Goal: find a crystal among 13 crystals of two elements with a maximum zone-centre phonon frequency without LO shift of 467.4 cm⁻¹ ± 10.0 cm⁻¹. Each candidate gets its own PBE+D3 run in CP2K 2026.2. Earlier calculations give the mean nearest-neighbour distance of every candidate, listed below.

| candidate | mean nearest-neighbour distance (Å) |
|---|---|
| Sn3N4 (P6_3/m) | 2.05 |
| LiBr (wurtzite) | 2.50 |
| InSb (zinc blende) | 2.86 |
| CdTe (wurtzite) | 2.84 |
| LiAu (CsCl type) | 2.63 |
| HgS (zinc blende) | 2.57 |
| Sn6C5 (C2/m) | 2.38 |
| AlSb (wurtzite) | 2.68 |
| Li3Ag (Fm-3m) | 2.72 |
| Ge9Sn (Imm2) | 2.51 |
| Sb2S3 (R-3m) | 2.73 |
| AgCl (rock salt) | 2.77 |
| AgBr (rock salt) | 2.89 |

Past results on crystals of two elements point one way. A larger mean nearest-neighbour distance usually comes with a lower maximum zone-centre phonon frequency without LO shift, and that helps decide what to try.

1. First candidate: LiAu. Its maximum zone-centre phonon frequency without LO shift comes out at 377.4 cm⁻¹.
2. That's too low, so next is a crystal with a smaller mean nearest-neighbour distance: Ge9Sn, at 2.51 Å. It gives 266.9 cm⁻¹.
3. With Ge9Sn, the result moved off target despite its mean nearest-neighbour distance. The search goes on. To raise the result, a candidate with a smaller mean nearest-neighbour distance was selected: Sn6C5, with 2.38 Å. It gives 466.1 cm⁻¹.

That is the one. Finished after three runs.